Which of the 9 crystals that contain rhodium has a shear modulus of 45 GPa, give or take 1 GPa? I checked one candidate at a time with SevenNet-l3i5 calculations in SevenNet 0.13.0.

I have listed the formation energy for every candidate below, as known from earlier calculations.

<table>
<tr><th>candidate</th><th>structure</th><th>formation energy (eV/atom)</th></tr>
<tr><td>Co3RhRu4</td><td>Pmm2</td><td>0.1158</td></tr>
<tr><td>Ti2Al5Co2Rh5</td><td>P4mm</td><td>−0.8972</td></tr>
<tr><td>CoRh</td><td>Imma</td><td>0.1004</td></tr>
<tr><td>MnAl4NiRh2</td><td>Cmmm</td><td>−0.7933</td></tr>
<tr><td>FeRhSi</td><td>P-62m</td><td>−0.5050</td></tr>
<tr><td>CoRh</td><td>WC type</td><td>0.0847</td></tr>
<tr><td>Al4CoNiRh2</td><td>I4mm</td><td>−0.8779</td></tr>
<tr><td>Al4NiRh2Ir</td><td>Pmm2</td><td>−0.9732</td></tr>
<tr><td>Al4CuRh</td><td>I422</td><td>−0.5195</td></tr>
</table>

The guide here was a trend from earlier results for crystals that contain rhodium, in which a higher formation energy mostly comes with a higher shear modulus.

The first candidate was Al4CoNiRh2, and its shear modulus came out as 52 GPa.

With the result too high, Al4NiRh2Ir came next because of its lower formation energy (−0.9732 eV/atom). It gave 44 GPa.

Since this is within the tolerance, this crystal is the answer, found after two runs.